The task is to find, among 9 crystals of four elements, a crystal with a maximum zone-centre phonon frequency without LO shift of 518 cm⁻¹, to within 20 cm⁻¹. Each candidate is calculated separately with SevenNet-l3i5 in SevenNet 0.13.0.

The mean atomic mass of every candidate is already known and is listed below.

```
candidate,mean atomic mass (u)
Zr4Ti4Ag3Hg (I4mm),90.0
TiAlCuPt (P4mm),83.4
HfFeNiSi2 (Cccm),69.8
TaWMo2As4 (P-6m2),107.0
Zr2TaNb2N5 (Imm2),61.9
Mg3Mn2Cd3O8 (Pmm2),40.5
KLuIrO4 (I4mm),67.2
Na2Nb2S3O3 (R3),37.6
CoNiPt2Si8 (R3m),61.0
```

Among crystals of four elements, a higher mean atomic mass has mostly gone with a lower maximum zone-centre phonon frequency without LO shift in earlier results. The search uses this to choose candidates.

First we calculate Na2Nb2S3O3: the maximum zone-centre phonon frequency without LO shift is 708 cm⁻¹.

The value is too high. Zr2TaNb2N5, with a higher mean atomic mass of 61.9 u, comes next and gives 522 cm⁻¹.

This crystal meets the target of 518 cm⁻¹, and the search stops here.